A target mean nearest-neighbour distance among crystals of space group P3m1

Which of 11 crystals of space group P3m1 has a mean nearest-neighbour distance of 2.40 Å, within 0.01 Å? The mean nearest-neighbour distance is calculated with PBE+D3(BJ) in VASP for one candidate at a time. The table below lists the mean atomic mass, already known, for each candidate.

```
candidate,mean atomic mass (u)
Hf3V2Te2Se8,101.62
TiMoSe3S,68.80
HfPtSnSe6,107.35
PtWTe2Se2,132.01
Bi5SbS6,113.25
ReW3Se3S5,94.58
HfNbPtSe6,104.48
TiPtMo2S8,57.61
Nb2Mo2Te3Se5,96.28
TaSbC2,81.68
GaInAs2,83.60
```

For crystals of space group P3m1, earlier results indicate that the mean nearest-neighbour distance is mostly larger where the mean atomic mass is higher. The search uses this as a guide.

The search starts with ReW3Se3S5, which gives 2.45 Å. Next, because the value is too high, comes GaInAs2, whose mean atomic mass of 83.60 u is lower. Its result is 2.51 Å. Here the rule of thumb fails: GaInAs2 moved the result away from the target, and the mean atomic mass is clearly not all that counts. The search proceeds. Next, because the value is too high, comes TiMoSe3S, whose mean atomic mass of 68.80 u is lower. Its result is 2.49 Å. Since the result is too high, the next candidate has a lower mean atomic mass. This is TiPtMo2S8, at 57.61 u, and it gives 2.41 Å. Since this is within the tolerance of the target value, this crystal is the one that was looked for, found after four runs.